To find which of 10 crystals of space group C2/m has a transverse speed of sound of 2.82 km/s within 0.10 km/s, I calculated the candidates one by one using UPET at the PET-OMat-S level.

Earlier calculations provide the following values of the volume per atom for the candidates.

| candidate | volume per atom (Å³) |
|---|---|
| ZnCd2C3N6 | 12.8 |
| WSi3O8 | 9.0 |
| ZrHf3N4 | 11.8 |
| W6Mo | 16.1 |
| Ru2W3Si10 | 13.6 |
| NiCuAg2Au4Sn4 | 19.8 |
| MnGeS2 | 18.6 |
| CrNiB8 | 7.5 |
| YSc2In2N5 | 12.8 |
| Al2GaTe3 | 25.7 |

Earlier results for crystals of space group C2/m show that those with a larger volume per atom mostly have a lower transverse speed of sound, and I used this to guide the choice. A first calculation for ZrHf3N4 gave 3.34 km/s. As the result was above the target, the next candidate needed a larger volume per atom. Ru2W3Si10, with 13.6 Å³, gave 3.80 km/s. Contrary to the rule, Ru2W3Si10 took the value further from the target, which shows that the volume per atom alone does not decide. To bring the value down, I chose MnGeS2, whose volume per atom is larger at 18.6 Å³. Its result was 2.90 km/s. The calculation for MnGeS2 gave 2.90 km/s, which meets the target of 2.82 km/s.